This section describes a search among 8 crystals of space group F-43m that contain oxygen for a transverse speed of sound of 3.0 km/s, within a tolerance of 0.1 km/s. Each candidate was calculated in turn with PBEsol as implemented in VASP.

We list below the mean atomic mass of all candidates, which is known beforehand.

```
candidate   mean atomic mass (u)
Sc4ZnCdO8                   34.7
SiSn6O8                     57.9
SiPb6O8                     93.3
BaNaNbSnO6                  46.8
Mg4SiSnO8                   26.6
SiGe6O8                     39.5
HfGeO4                      52.5
MgSc4CdO8                   31.8
```

Earlier results for crystals of space group F-43m that contain oxygen show that those with a higher mean atomic mass mostly have a lower transverse speed of sound. We use this to guide the choice of candidates.

The search begins with HfGeO4. Its transverse speed of sound is 2.3 km/s. This is too low, so the next candidate should have a lower mean atomic mass. We chose SiGe6O8, with a mean atomic mass of 39.5 u, which gives 2.4 km/s. The result falls short of the target, which points to a crystal with a lower mean atomic mass. For Mg4SiSnO8, with 26.6 u, the value is 4.4 km/s. From the last two results, a straight line suggests a mean atomic mass of about 35.6 u. The nearest candidate still available is Sc4ZnCdO8, with 34.7 u, and its result is 3.7 km/s. Taken together, the results so far and the rule that guided the search place the wanted crystal at a mean atomic mass between 34.7 u and 39.5 u. None of the candidates not yet computed falls within this interval, so the search ends here. The closest result was obtained for SiGe6O8, at 2.4 km/s.